### Which of the crystals of space group P1 that contain nitrogen has the required Young's modulus

This search goes through 14 crystals of space group P1 that contain nitrogen one at a time, calculating the Young's modulus with PET-OMat-S in UPET 0.3.1, until one reaches 254.3 GPa within 9.0 GPa.

From earlier calculations, the candidates have the following formation energies:

| candidate | formation energy (eV/atom) |
|---|---|
| In4As2PN | −0.063 |
| Ta3Nb3P2N4 | −0.773 |
| Y2Ga9InN12 | −0.562 |
| MgZnSiGeN4 | −0.735 |
| YGa9In2N12 | −0.449 |
| YZn2InSi2N6 | −0.792 |
| Mg3ZnGe2Sn2N8 | −0.407 |
| Sc2Al2GaInN6 | −0.932 |
| Ga6As3PN2 | −0.296 |
| CrW4MoN6 | −0.332 |
| Zn4SiGe2SnN8 | −0.324 |
| Si9Ge3N16 | −0.897 |
| Mg4HfSi2SnN8 | −1.042 |
| ZnCd5W2N8 | −0.058 |

Going by earlier results for crystals of space group P1 that contain nitrogen, candidates with a higher formation energy should mostly have a lower Young's modulus, so the choice is made on that basis.

For ZnCd5W2N8, the first candidate, the Young's modulus is 105.6 GPa. The value is too low, so the next candidate, MgZnSiGeN4, has a lower formation energy (−0.735 eV/atom). It yields 248.8 GPa. That identifies the crystal sought, and no further candidates are needed.